Calculations with PBE+D3(BJ) in the unnamed plane-wave code are used to find the pressure at which the mean nearest-neighbour distance of In3TeSeS (Cm) comes to 2.63 Å, within 0.01 Å. Calculations can be run only at the settings 0, 1.5, 3 and 4.5 GPa, so the answer has to be taken from among these values.

The first run, at 0 GPa, gives 2.65 Å. It is known that pressure usually brings the atoms closer together. As the value obtained so far is too high, the search moves to 3 GPa, and the result there is 2.61 Å. A linear estimate from the last two results places the target near 1.5 GPa, so the next run is at 1.5 GPa, the closest setting. It gives 2.63 Å. This meets the target of 2.63 Å within the tolerance, and no further runs are needed.